Tuning the mean nearest-neighbour distance of ScTaB2 (Pmn2_1) through the strain along [010] under uniaxial stress

This search aims to find the strain along [010] under uniaxial stress at which ScTaB2 (Pmn2_1) attains a mean nearest-neighbour distance of 2.1292 Å, to within 0.0007 Å, using PET-MAD-S 1.6 calculations in UPET. Only the settings -1.5, -0.75, 0, +0.75 and +1.5 % were available for the calculations, and any answer must be drawn from them.

The first run, at -0.75 %, gives 2.1260 Å.

The value so far was too low. Because stretching a crystal usually moves its atoms apart, the next run used 0 %, which gave 2.1295 Å.

That is close enough to the target of 2.1292 Å, and the search is complete after two runs.

Between the calculated points, a value of exactly 2.1292 Å would correspond to about -0.064 %.